**Finding the biaxial strain in the (0001) plane that gives Ti6AlSiC4 (P-6m2) a chosen mean nearest-neighbour distance**

Here the biaxial strain in the (0001) plane serves as the setting to be tuned. The goal is a mean nearest-neighbour distance of 2.231 Å for Ti6AlSiC4 (P-6m2), within 0.001 Å, as calculated with PBE in VASP 6.6.1. Each calculation must use one of the settings 0, +1, +2 and +3 %. Settings outside this list are not available.

The first run, at 0 %, gives 2.221 Å.
It is known that stretching a crystal usually moves its atoms apart. With the current value too low, this fixes the side on which the next setting lies. The run at +1 % gave 2.230 Å.
The result meets the target of 2.231 Å within the tolerance. No further run is needed, and the search ends after two runs.